**Finding the pressure at which GeSiC2 (P-6m2) reaches a target change in volume per atom**

We look for the pressure at which GeSiC2 (P-6m2) has a change in volume per atom of -14.97 %. A difference of 0.50 % is allowed. The runs use optB88-vdW in SIESTA 5.4.2. We can only run the calculation at 2, 4, 6 and 8 GPa. No other settings are available.

The first run, at 6 GPa, gives -12.09 %. The result is too high, and one run cannot tell us which way to move. At 8 GPa we get -14.70 %. This meets the target. The search is over after two runs.